**Finding the biaxial strain in the (110) plane at which CdS (zinc blende) reaches a target phonon-limited hole mobility at 300 K**

To find the biaxial strain in the (110) plane that gives CdS (zinc blende) a phonon-limited hole mobility at 300 K of 43.77 cm²/(V s) (within 0.70 cm²/(V s)), I ran a series of PBEsol calculations in Quantum ESPRESSO. For the mobility, the bands were fitted to HSE06 in VASP, and the electron–phonon couplings come from a GGA in Quantum ESPRESSO. Of all the settings one might want, only 0, +0.75, +1.5 and +2.25 % can actually be computed.

Starting at +0.75 %, the calculation gives 34.86 cm²/(V s). This is too low. One run does not show which direction to move in, so the second run is at 0 %, giving 30.24 cm²/(V s). A straight line through the last two runs reaches the target at about +2.20 %. The nearest available setting is +2.25 %, which gives 44.22 cm²/(V s). That falls within the tolerance around the target, which ends the search.